This search looked for a crystal among 12 crystals of four elements whose elastic constant C33 was 66.4 GPa to within 10.0 GPa. Each candidate was calculated separately with PET-OMat-S+D3(BJ) in UPET 0.3.1. The following values of volume per atom, one per candidate, came from earlier calculations.

| candidate | structure | volume per atom (Å³) |
|---|---|---|
| YBiSe2S | R3m | 26.87 |
| Al8Te4Se3S | P3m1 | 26.95 |
| Cd4Te2SeS | P-42m | 30.65 |
| Al2GaInN4 | P4/mmm | 9.87 |
| Y4AlGaN6 | R3 | 15.19 |
| MgZn3Sn2Se6 | P31m | 27.52 |
| Li2TiWO6 | R3 | 10.06 |
| Sc2GaIn2N5 | R3m | 11.48 |
| Ga4TeSe2S | R3m | 24.93 |
| Ti2GaPt2Sb | I-42d | 18.43 |
| Al2GaSbAs2 | P3m1 | 24.88 |
| Zn2BeSeS2 | P3m1 | 18.62 |

For crystals of four elements, earlier results indicated that elastic constant C33 mostly fell as volume per atom rose, with a larger volume per atom giving a lower elastic constant C33. Candidates were chosen accordingly. Y4AlGaN6 was calculated first and gave 126.6 GPa. To bring the value down toward the target, Zn2BeSeS2 was taken next for its larger volume per atom of 18.62 Å³. The result was 156.7 GPa. Contrary to the rule of thumb, Zn2BeSeS2 moved the result away from the target. This showed that volume per atom alone did not decide the outcome, and the search went on. Being too high, the value called for a crystal with a larger volume per atom. Al2GaSbAs2, at 24.88 Å³, was chosen and gave 124.8 GPa. The result was above the target, so the next candidate had a larger volume per atom. This was MgZn3Sn2Se6 (27.52 Å³), which gave 72.2 GPa. This crystal was within the tolerance of the target, and the search ended after four runs.